On the biaxial strain in the (0001) plane required for a given density of states near the Fermi level of PtRu4 (P-3m1)

The question is at which biaxial strain in the (0001) plane the density of states near the Fermi level of PtRu4 (P-3m1) reaches 0.94 states/eV per atom, within 0.01 states/eV per atom. I approached it with r2SCAN calculations in GPAW. Calculations can only be run at the following settings: -3, -2, -1 and 0 %.

At -1 %, the calculation gives 0.89 states/eV per atom. This falls short of the target. To find out which direction raises it, a second run at -2 % was made, giving 0.85 states/eV per atom. Linearly, the target would be reached at about +0.2 %. The nearest setting available is 0 %, and it yields 0.93 states/eV per atom. The result is within the tolerance, which ends the search after three runs.